# Dependence of the change in volume per atom of Zr3PbO4F6 (Fm-3m) on pressure

This section locates, by PET-OMAD-S calculations in UPET, the pressure for which the change in volume per atom of Zr3PbO4F6 (Fm-3m) equals -6.25 % within 0.30 %. Calculations are available only at 4, 8, 12 and 16 GPa.

We begin at 4 GPa, which gives -2.29 %.

Because the first run, at the end of the range, produced a value above the target, the search continued on the only side left. The run at 12 GPa gave -6.12 %. This value falls within the tolerance, and no further runs are needed.